## Which of the crystals that contain oxygen has the wanted band gap

This search goes through 13 crystals that contain oxygen to find a band gap of 4.65 eV, within 0.10 eV. We calculate the band gap with LDA in ABINIT for one crystal at a time. We use crystal structures that PBEsol relaxed beforehand.

Each candidate comes with a known mean atomic mass, as listed below:

```
candidate,structure,mean atomic mass (u)
ZnAlInO4,R3m,38.74
Al2GeO4,spinel,27.23
TiO2,P6_3/mmc,26.62
ZrO2,fluorite,41.07
Sc2O3,R-3c,27.58
Sr3SnO,Pm-3m,79.51
SnO2,I4_1/amd,50.24
ZrTiPb2O6,I4mm,64.95
BaCaHf2O6,Pm,63.04
LiHO,R3m,7.98
Mg2GeH2O5,Imm2,20.33
HfGeO4,P2_12_12,52.52
Ba2BiAsO6,Fm-3m,65.46
```

Among crystals that contain oxygen, a higher mean atomic mass mostly goes with a smaller band gap, as earlier results show. The search uses this to choose its candidates.

1. A first calculation for ZrO2 yields 3.30 eV.
2. This is too low, so the next candidate has a lower mean atomic mass: Mg2GeH2O5, with 20.33 u. It gives 3.59 eV.
3. A lower mean atomic mass should raise the value, so we try LiHO (7.98 u) and find 4.72 eV.

The crystal thus fulfils the condition, and the search ends after three runs.